The aim of this part was to find the pressure at which the volume per atom of Ge8Se5S3 (C2/m) reached 21.220 Å³, within 0.020 Å³. To answer this, calculations were run with PBE in GPAW. Because runs were possible at 0, 0.5, 1 and 1.5 GPa only, the search was restricted to this set of settings.

A first run was made at 0 GPa. It gave 21.553 Å³.

At this point the value was too high. From physics, pressure lowers the volume per atom. Following this, 0.5 GPa was run next and gave 21.380 Å³.

From a straight line through the two most recent runs, the target lay at about 0.96 GPa. The next run was made at 1 GPa, the nearest available setting, and gave 21.214 Å³.

This was within the tolerance of the target, so the search ended.